We look for the pressure at which Cd5Te3Se2 (I-4m2) has a band gap of 0.539 eV (to within 0.010 eV), using PBE in VASP. Runs can be performed at 0, 1, 2, 3 and 4 GPa, but not at any intermediate setting.

At 0 GPa, the first result is 0.429 eV.
Starting from an extreme setting, the first result came out too low. This leaves the settings on one side only, and the next run, with 1 GPa, yields 0.488 eV.
A linear estimate from the last two results points to about 1.9 GPa, so we run at 2 GPa and obtain 0.542 eV.
This meets the target: at 2 GPa, the result is 0.542 eV, after three runs.

The table below lists all runs described above, in the order in which they were made.

| pressure (GPa) | band gap (eV) |
|---|---|
| 0 | 0.429 |
| 1 | 0.488 |
| 2 | 0.542 |